## Search over share of Ga replaced by Al for a target density of ScTaGa2Si2 (C2)

The task is to find the share of Ga replaced by Al at which the density of ScTaGa2Si2 (C2) reaches 6.2 g/cm³, within 0.1 g/cm³. This is determined by calculations with PET-OMAD-S in UPET 0.3.1. Only the settings 0, 25, 50, 75 and 100 % can be run.

The search starts at 0 %, with a result of 7.3 g/cm³. Because the first run was made at an end setting and gave a value above the target, the search can continue on one side only. The next run uses 50 % and gives 6.6 g/cm³. A linear estimate from the last two points puts the target near 79 %. The run at 75 %, the closest available setting, gives 6.2 g/cm³. This meets the target of 6.2 g/cm³ within the tolerance, and the search stops here.